For TiSn3Se7S (Pm), the biaxial strain in the (001) plane required to bring the refractive index at 589 nm to 3.103, within 0.007, was established by a series of r2SCAN+rVV10 calculations with VASP 6.6.1. The available settings are restricted to -2.4, -1.6, -0.8 and 0 %.

At 0 %, a value of 3.220 was obtained. The first run sat at the edge of the available settings and exceeded the target. The search therefore moved inward to -0.8 %, where the result was 3.159. The target is reached at about -1.53 % according to a straight line through the last two results. At -1.6 %, the closest available setting, 3.102 was found. The deviation from the target of 3.103 is smaller than the tolerance, and the search was stopped at this point.